Runs with Stillinger-Weber in LAMMPS search for the biaxial strain in the (001) plane that brings the density of Zn3HgTe2Se2 (Pmm2) to 6.307 g/cm³, within 0.005 g/cm³. At -1, -0.5, 0, +0.5 and +1 % a run is possible, and at no other setting.

A first calculation at +1 % returns 6.224 g/cm³. So far the result is too low, and stretching a crystal usually lowers its density. That points to 0 %, which gives 6.278 g/cm³. The last two results, joined by a straight line, point to about −0.54 %. At −0.5 %, the closest setting, the value is 6.304 g/cm³. This lies within the tolerance. Done in three runs.